Out of 12 crystals that contain germanium, the aim was to find one with a longitudinal speed of sound of 2.4 km/s, allowing 0.1 km/s. Candidates were calculated one after another with PET-MAD-S 1.6 in UPET 0.3.1.

Each candidate's mean nearest-neighbour distance had been calculated earlier. The values were as follows.

```json
[
  {"candidate": "HfTiSi2Ge2", "structure": "F222", "mean nearest-neighbour distance (Å)": 2.6256},
  {"candidate": "TiW2MoGe8", "structure": "Pm", "mean nearest-neighbour distance (Å)": 2.5954},
  {"candidate": "TiVGe2", "structure": "R-3m", "mean nearest-neighbour distance (Å)": 2.5101},
  {"candidate": "Si9Ge", "structure": "Cm", "mean nearest-neighbour distance (Å)": 2.3587},
  {"candidate": "Cs2GePbI6", "structure": "P4/m", "mean nearest-neighbour distance (Å)": 3.2244},
  {"candidate": "TaWSi3Ge", "structure": "Cm", "mean nearest-neighbour distance (Å)": 2.6275},
  {"candidate": "Ge3SnS4", "structure": "C2/m", "mean nearest-neighbour distance (Å)": 2.6037},
  {"candidate": "Si3Ge", "structure": "P3m1", "mean nearest-neighbour distance (Å)": 2.3711},
  {"candidate": "Y2AlGe2Sn", "structure": "C2/m", "mean nearest-neighbour distance (Å)": 2.8422},
  {"candidate": "SiGe", "structure": "P-6m2", "mean nearest-neighbour distance (Å)": 2.3803},
  {"candidate": "VWGe4", "structure": "C2/m", "mean nearest-neighbour distance (Å)": 2.6571},
  {"candidate": "Zr4Si3Ge5", "structure": "Cm", "mean nearest-neighbour distance (Å)": 2.6342}
]
```

Earlier data on crystals that contain germanium showed a larger mean nearest-neighbour distance mostly paired with a lower longitudinal speed of sound. The next candidate was chosen with this in mind. For the first candidate, HfTiSi2Ge2, the calculation gave 5.6 km/s. Being too high, the result led to the choice of Cs2GePbI6, a crystal with a larger mean nearest-neighbour distance of 3.2244 Å, which yielded 2.4 km/s. The result was within the tolerance of the target, which identified this crystal as the one sought.